# Control of the minimum optical phonon frequency of SiO2 (rutile) by strain along [001] under uniaxial stress

This search seeks the strain along [001] under uniaxial stress at which the minimum optical phonon frequency of SiO2 (rutile) equals 317.3 cm⁻¹ within 0.6 cm⁻¹, computed with BKS in LAMMPS. Calculations are available only at 0, +1.5, +3 and +4.5 %.

The first run, at 0 %, gives 313.3 cm⁻¹. An end setting was tried first, and its result fell below the target. Settings on one side are left, so +1.5 % is run next, yielding 317.3 cm⁻¹. This meets the target of 317.3 cm⁻¹ within tolerance, ending the search after two runs.